# Pressure as a handle on the density of Rh (fcc)

What we want is the pressure at which Rh (fcc) has a density of 12.830 g/cm³, give or take 0.050 g/cm³. To find it, we run GFN1-xTB calculations in tblite 0.8.0. Here the choice is fixed in advance: a run is possible at 0, 5, 10, 15 and 20 GPa and at no other setting.

The first run, at 0 GPa, gives 12.004 g/cm³. We are too low at this point. The physics helps here: pressure raises the density. So we move to 10 GPa, and that gives 12.566 g/cm³. Put a straight line through the last two results and it crosses the target around 14.7 GPa. The closest setting on offer is 15 GPa, which gives 12.810 g/cm³. So we are within the tolerance of the target and can stop here.

To keep track, the table below lists every run in the order we made them.

| pressure (GPa) | density (g/cm³) |
|---|---|
| 0 | 12.004 |
| 10 | 12.566 |
| 15 | 12.810 |